Goal: one of 12 crystals that contain zinc with a mean nearest-neighbour distance of 1.9821 Å, within 0.0200 Å. Candidates are calculated singly with PET-OMAD-S in UPET 0.3.1. The table below lists the mean atomic mass of each candidate, which is already known.

```
candidate,mean atomic mass (u)
ZnCdAsCl (R3m),72.04
ZnAl4Pt (I422),61.40
ZnCu (P4/mmm),64.46
ZnO (R3m),40.69
LaZn (CsCl type),102.14
ZnCd2Te3 (Pm),112.17
ZnSe (NiAs type),72.18
ZnPbSe2 (P3m1),107.63
SrZnCuGe2 (I-4m2),72.36
BaZnPdAs2 (C2/m),91.79
Cu2ZnSnS4 (I-42m),54.93
Zn4TeSe2S (I-42m),72.39
```

For crystals that contain zinc, earlier results link a higher mean atomic mass to a larger mean nearest-neighbour distance in most cases. I pick candidates with this in mind.

1. For ZnCd2Te3, the first candidate, the mean nearest-neighbour distance comes out as 2.7070 Å.
2. The result is above the target. Next is ZnAl4Pt, with a lower mean atomic mass of 61.40 u, which gives 2.6046 Å.
3. Above the target. A crystal with a lower mean atomic mass comes next, ZnO with 40.69 u, giving 1.9705 Å.

This crystal meets the target, and I end the search.